# Searching crystals of two elements for a target maximum zone-centre phonon frequency without LO shift

The aim is a maximum zone-centre phonon frequency without LO shift of 87.5 cm⁻¹ (within 20.0 cm⁻¹) among 14 crystals of two elements. r2SCAN+SOC calculations in the unnamed code treat one candidate at a time.

For each candidate, the volume per atom from earlier calculations is shown below.

| candidate | structure | volume per atom (Å³) |
|---|---|---|
| CdS | wurtzite | 25.377 |
| HfO2 | P4_2/nmc | 11.085 |
| ZrZn2 | cubic Laves | 16.490 |
| GaN | wurtzite | 11.370 |
| ScN | rock salt | 11.375 |
| ScSb | rock salt | 25.431 |
| La3Pb | Cu3Au type | 32.553 |
| ScAs | rock salt | 20.507 |
| GaSb | zinc blende | 28.825 |
| NaIn | Fd-3m | 24.567 |
| ZrTa | Cmmm | 20.082 |
| ScTe | rock salt | 25.496 |
| HfN | rock salt | 11.569 |
| InN | zinc blende | 15.608 |

Earlier results for crystals of two elements indicate that those with a larger volume per atom mostly have a lower maximum zone-centre phonon frequency without LO shift, which is used to guide the search.

First in line is GaN, with a maximum zone-centre phonon frequency without LO shift of 696.9 cm⁻¹. Next is La3Pb, whose volume per atom of 32.553 Å³ is larger. Its result is 98.8 cm⁻¹. This identifies the crystal sought, which concludes the search.